We looked for the pressure that brings the minimum direct gap of SrF2 (fluorite) to 9.42 eV, with a tolerance of 0.04 eV, using HSE06@PBE in GPAW. We did not relax the structures in this step. They had already been relaxed with PBEsol. Only the settings 0, 3, 6 and 12 GPa were possible for the runs.

We started at 12 GPa and got 9.96 eV. The value from the first run, at the extreme setting, was too high. With only one direction left to go, we moved on to 3 GPa. This run gave 9.44 eV. That lies within the tolerance of the target, so no more runs are needed.